The question is which of 13 crystals of space group Cm has a maximum zone-centre phonon frequency without LO shift of 752.21 cm⁻¹, within 20.00 cm⁻¹. The maximum zone-centre phonon frequency without LO shift is calculated with PET-OMat-S in UPET, for one candidate at a time.

The following table collects known values. It lists the mean nearest-neighbour distance of each candidate, as found in earlier calculations.

```
candidate    mean nearest-neighbour distance (Å)
Al2In3As4P                                  2.50
TaNbP4                                      2.47
NbBiSe4                                     2.64
Sn5C3                                       2.30
Al5Ga3As5N3                                 2.17
HfSi4Ge5                                    2.44
Si4Ge7Sn                                    2.44
In4SbAsP2                                   2.63
Ga3Sn                                       2.60
Al4Ga4SbN7                                  1.96
Si5Ge3                                      2.39
Sc3AlGa2N6                                  1.99
TaNbW2Si5                                   2.58
```

For crystals of space group Cm, a larger mean nearest-neighbour distance mostly goes with a lower maximum zone-centre phonon frequency without LO shift. The search uses this as a guide. The first calculation is for Ga3Sn. Its maximum zone-centre phonon frequency without LO shift is 212.39 cm⁻¹. This is too low. So the next candidate should have a smaller mean nearest-neighbour distance. It is Al4Ga4SbN7, with a mean nearest-neighbour distance of 1.96 Å. It gives 764.41 cm⁻¹. This crystal is the one sought. The search took two runs.